The task: find, among 12 crystals that contain cadmium, a crystal whose density equals 5.46 g/cm³ to within 0.10 g/cm³. PET-OMAD-S+D3(BJ) calculations in UPET handle one candidate at a time. Each candidate comes with a known mean atomic mass, listed below.

| candidate | mean atomic mass (u) |
|---|---|
| CdAu2SiTe4 (I-42m) | 130.60 |
| Be3CdSe3S (R3m) | 51.05 |
| Cd3TeSeS (Pmm2) | 95.98 |
| Cd4Te3S (P-43m) | 108.06 |
| MgCd5Se6 (P3m1) | 88.35 |
| CdSiSbN (P3m1) | 69.07 |
| ZnCdTe2 (R3m) | 108.25 |
| Mg2Cd3Hg3Se8 (P222) | 101.21 |
| BaCdCl2F2 (R-3m) | 59.77 |
| Mg2Cd2TeS3 (R3m) | 62.15 |
| CdCu2SiTe4 (I-42m) | 97.25 |
| CdSnO3 (R-3) | 55.82 |

We let earlier results guide the choice: for crystals that contain cadmium, the density is mostly higher where the mean atomic mass is higher.

1. The first candidate is Mg2Cd2TeS3, and its density comes out as 4.14 g/cm³.
2. The value lies below the target, so the next candidate has a higher mean atomic mass: Cd3TeSeS at 95.98 u, giving 5.72 g/cm³.
3. A linear estimate from the last two results suggests a mean atomic mass of roughly 90.41 u. The closest remaining candidate is MgCd5Se6 (88.35 u), which yields 5.45 g/cm³.

This meets the target 5.46 g/cm³, so this crystal is the one we look for. The search ends after three runs.